### Which of the crystals of space group Fm-3m reaches the wanted density?

The goal is a density of 21.0 g/cm³, within 0.6 g/cm³, among 12 crystals of space group Fm-3m. We calculate candidates one by one with PET-MAD-S 1.6 in UPET. The table lists the mean atomic mass of each candidate, which is already known.

```json
[
  {"candidate": "WMoO6", "mean atomic mass (u)": 47},
  {"candidate": "NaLaHf2O6", "mean atomic mass (u)": 61},
  {"candidate": "Rb2TlWF6", "mean atomic mass (u)": 67},
  {"candidate": "CaSnF6", "mean atomic mass (u)": 34},
  {"candidate": "Cs2CdPbI6", "mean atomic mass (u)": 135},
  {"candidate": "Au3Pd", "mean atomic mass (u)": 174},
  {"candidate": "K2AuAsCl6", "mean atomic mass (u)": 56},
  {"candidate": "Ca3Ga", "mean atomic mass (u)": 47},
  {"candidate": "HfTaIr6", "mean atomic mass (u)": 189},
  {"candidate": "K2TlWF6", "mean atomic mass (u)": 58},
  {"candidate": "Rb2HgBiF6", "mean atomic mass (u)": 69},
  {"candidate": "Cs2TlWF6", "mean atomic mass (u)": 77}
]
```

The choice of candidates follows earlier results for crystals of space group Fm-3m, in which those with a higher mean atomic mass mostly show a higher density.

We start with Ca3Ga, which gives 2.6 g/cm³. Too low, so we pick Au3Pd, with a higher mean atomic mass of 174 u, and get 16.9 g/cm³. The result is too low. Next comes HfTaIr6, whose mean atomic mass is higher at 189 u, and it yields 20.8 g/cm³. This crystal matches the target of 21.0 g/cm³, and the search ends.